Which of 10 crystals of space group C2 has a minimum direct gap of 2.052 eV, within 0.200 eV? The minimum direct gap is calculated for one candidate at a time, with LDA in GPAW 26.7.0. Structure relaxation was done separately, with PBE.

For every candidate, the mean atomic mass is known in advance:

```json
[
  {"candidate": "GePb2O6", "mean atomic mass (u)": 65},
  {"candidate": "Hf2GeO6", "mean atomic mass (u)": 58},
  {"candidate": "ScGaSi2O7", "mean atomic mass (u)": 26},
  {"candidate": "Zr2GeO6", "mean atomic mass (u)": 39},
  {"candidate": "Si3Pb2C5", "mean atomic mass (u)": 56},
  {"candidate": "LuYSi2O7", "mean atomic mass (u)": 39},
  {"candidate": "Pb6Te3Se2S", "mean atomic mass (u)": 151},
  {"candidate": "SiO2", "mean atomic mass (u)": 20},
  {"candidate": "ZnHg2Te3", "mean atomic mass (u)": 142},
  {"candidate": "Ti2GeO6", "mean atomic mass (u)": 29}
]
```

For crystals of space group C2, earlier results help. When the mean atomic mass is higher, the minimum direct gap is mostly smaller. The choice follows this trend. We start with LuYSi2O7. The result is 4.517 eV. Above target, so the search turns to a higher mean atomic mass. GePb2O6 has 65 u and gives 0.265 eV. Linear estimate: mean atomic mass near 54 u. Of the remaining crystals, Si3Pb2C5 is closest (56 u). The calculation gives 1.973 eV. That is close enough to 2.052 eV. The search ends after three runs.